At which biaxial strain in the (10-10) plane does ScFe2 (P6_3/mmc) reach a volume per atom of 13.58 Å³, within 0.03 Å³? This is determined by calculations with PET-OMat-S in UPET. Calculations are available only at -3, -2, -1 and 0 %.

At 0 %, the first calculation yields 14.06 Å³. The current value is too high. Since stretching a crystal usually gives it more volume, the next setting is -1 %, which gives 13.83 Å³. The last two runs, joined by a straight line, give an estimate of -2.1 %. At -2 %, the nearest setting available, the result is 13.60 Å³. That lies within the tolerance, so no further runs are made.